# Search of crystals of space group P3m1 for a set value of band gap

A band gap of 0.292 eV, to within 0.020 eV, is sought among 10 crystals of space group P3m1. Each candidate in turn is calculated with PBE in Quantum ESPRESSO 7.5. The structures used had previously been relaxed with PBE+D3(BJ). Each candidate is listed below together with its mean atomic mass, which is already known.

\begin{tabular}{lr}
\hline
candidate & mean atomic mass (u) \\
\hline
Ga8Te2Se3S3 & 72 \\
Zr4Te3Se3S2 & 87 \\
HfTaSe3S & 105 \\
ZnHgAsI & 117 \\
VSn2Te3Se3 & 101 \\
Al8Te2Se3S3 & 50 \\
Sn3SeS5 & 66 \\
Mo4TeSe3S4 & 73 \\
WMoTeSe3 & 107 \\
IrAsI & 131 \\
\hline
\end{tabular}

Previous work on crystals of space group P3m1 shows that a higher mean atomic mass usually goes with a smaller band gap. Within crystals of space group P3m1, this serves as a guide when choosing which candidate to calculate.

The first candidate is Zr4Te3Se3S2, with a band gap of 0.000 eV. The result is below the target, which points to a crystal with a lower mean atomic mass. Sn3SeS5, whose mean atomic mass is 66 u, gives 0.765 eV. The last two results, taken on a straight line, point to a mean atomic mass of about 79 u. Of those still untried, Mo4TeSe3S4 (73 u) lies closest, and it gives 0.288 eV. The crystal sought has therefore been found, after three runs.